The target is a mean nearest-neighbour distance of 3.0585 Å for BaCaMg2Zn2 (Amm2), with a tolerance of 0.0010 Å. Runs with PBE in VASP are made at different values of the biaxial strain in the (100) plane until it is met. Runs can be carried out at -1, 0, +1 and +2 %, and at no other setting.

At +1 %, the first calculation gives 3.0704 Å. The target lies below this value. A second run at +2 % is needed to see which way the value moves. It returns 3.0581 Å. The result lies within the tolerance. The setting +2 % gives 3.0581 Å, which meets the target of 3.0585 Å. In all, two runs were needed. By interpolating between the runs, a value of precisely 3.0585 Å is expected near +1.97 %.